For TiO2 (Pnma), we need the thickness of a film with (001) faces at which its electron affinity comes to 3.594 eV within 0.010 eV. We find it with HSEsol runs in VASP. The structures had been relaxed beforehand with r2SCAN. Only the settings 4.5, 9, 13.6 and 18.1 Å are available for runs.

Starting at 18.1 Å, the calculation yields 3.568 eV. Starting from an extreme setting left just one direction open once the first value proved too low. Next in line is 9 Å, which yields 3.626 eV.

The target lies between the results at 9 Å and 18.1 Å, so the next run is at 13.6 Å. It gives 3.597 eV. Since this falls within the tolerance, no further run is needed.